We search 14 crystals that contain zinc for a density of 4.903 g/cm³, within 0.100 g/cm³. Each candidate needs its own calculation. These use LAK in VASP. The following table gives the known mean atomic mass of every candidate.

| candidate | mean atomic mass (u) |
|---|---|
| LiMg2Zn (Heusler) | 30.23 |
| LiZn (CsCl type) | 36.16 |
| Mg3ZnS4 (P4/mmm) | 33.32 |
| MgZnSe2 (R3m) | 61.91 |
| ScZnAsSe (R3m) | 66.06 |
| ZnS (zinc blende) | 48.72 |
| ZnSe (zinc blende) | 72.18 |
| ScZnAlSnN4 (Pm) | 39.01 |
| ZnAuAs (half-Heusler) | 112.42 |
| Zn3CdSeS3 (Amm2) | 60.46 |
| MgZnO2 (P3m1) | 30.42 |
| ZnCdSeS (Pmm2) | 72.21 |
| Zn5TeSeS3 (Imm2) | 62.97 |
| ZnSnN2 (Pmn2_1) | 53.03 |

The choice is guided by earlier results for crystals that contain zinc. In those, the mean atomic mass and the density mostly increase together. A higher mean atomic mass therefore points to a higher density. First comes LiZn. The calculated density is 4.115 g/cm³. We are below the target. Next is ZnSnN2, with a higher mean atomic mass of 53.03 u. Its result is 6.244 g/cm³. Draw a straight line through the last two points. It meets the target at a mean atomic mass of about 42.40 u. We take ScZnAlSnN4, with 39.01 u, which gives 4.878 g/cm³. The result is close enough to the target. This crystal is the answer.